Question: which of 13 crystals that contain magnesium has a formation energy of -1.9558 eV/atom, within 0.1000 eV/atom? The formation energy is calculated with r2SCAN in the unnamed code, one candidate at a time.

Earlier calculations give the following values of the mean nearest-neighbour distance for the candidates.

| candidate | mean nearest-neighbour distance (Å) |
|---|---|
| Mg2Ge3 (C2/m) | 2.8631 |
| MgCdO2 (P4/nmm) | 2.1174 |
| MgZnO2 (R3m) | 1.9692 |
| Mg3CdGe2 (Pn-3m) | 2.7713 |
| Mg2AlGa3O8 (Cm) | 1.9079 |
| MgS (wurtzite) | 2.4501 |
| MgZnSe2 (R3m) | 2.4905 |
| Sr2Mg3CdBi2Sb2 (Cm) | 3.0036 |
| MgAl2O4 (R3m) | 1.8622 |
| MgS (rock salt) | 2.6016 |
| MgS (NiAs type) | 2.6061 |
| Sr2MgCd3Bi2Sb2 (Cm) | 3.0125 |
| MgAlGaO4 (Cm) | 1.8957 |

The selection uses a trend seen in earlier results for crystals that contain magnesium: a larger mean nearest-neighbour distance mostly comes with a higher formation energy.

The search begins with MgS (rock salt), for which the calculated formation energy is -1.6958 eV/atom. Above target, so the next choice is MgZnSe2, with a smaller mean nearest-neighbour distance of 2.4905 Å. It yields -1.1427 eV/atom. The rule fails for MgZnSe2, whose result is further from the target. The mean nearest-neighbour distance is not all that counts. Since the result exceeds the target, the search turns to MgCdO2, whose mean nearest-neighbour distance is smaller, at 2.1174 Å. Its result is -2.0180 eV/atom. This meets the target within the tolerance, and the search among the crystals ends here.